## Searching crystals of three elements for the desired band gap

This section follows a search through 14 crystals of three elements for a band gap of 3.6 eV, with a tolerance of 0.1 eV, where each candidate was calculated in turn with revPBE in GPAW. The crystal structures used here had been relaxed beforehand with PBE. The mean atomic mass, already known for each candidate, is listed in the following table.

| candidate | structure | mean atomic mass (u) |
|---|---|---|
| In2Ge2O7 | C2/m | 44.3 |
| Pb6S5O | C2/m | 118.3 |
| MgSiO3 | R32 | 20.1 |
| Co2SeC | Pmn2_1 | 52.2 |
| HfTaW | Imma | 181.1 |
| Ti2SiO6 | C2 | 24.4 |
| CoNi3W8 | Pm-3m | 142.1 |
| ZnGeO2 | Cmc2_1 | 42.5 |
| Na3SbS4 | P-42_1c | 39.9 |
| CrTlS2 | R3m | 80.1 |
| TaNb3N4 | P-6m2 | 64.5 |
| TaO2F | P4_2/mmc | 58.0 |
| Pb2SeS | R-3m | 131.4 |
| Ga4BiAs3 | P-4m2 | 89.1 |

Since earlier results for crystals of three elements mostly pair a higher mean atomic mass with a smaller band gap, candidates were chosen with this in mind.

For Pb6S5O, the first candidate, the calculated band gap is 0.4 eV.

Since the result lies below the target, the next candidate has a lower mean atomic mass. It is MgSiO3, at 20.1 u, and it gives 5.0 eV.

A linear estimate from the two latest results places the target near a mean atomic mass of 50.0 u, so Co2SeC, whose mean atomic mass of 52.2 u is the closest among those remaining, is next. It gives 0.0 eV.

From a straight line through the last two results, the target should lie at a mean atomic mass of about 29.1 u. Among the remaining crystals, Ti2SiO6, at 24.4 u, is closest and gives 3.6 eV.

This is the crystal that was sought, and the search ends here.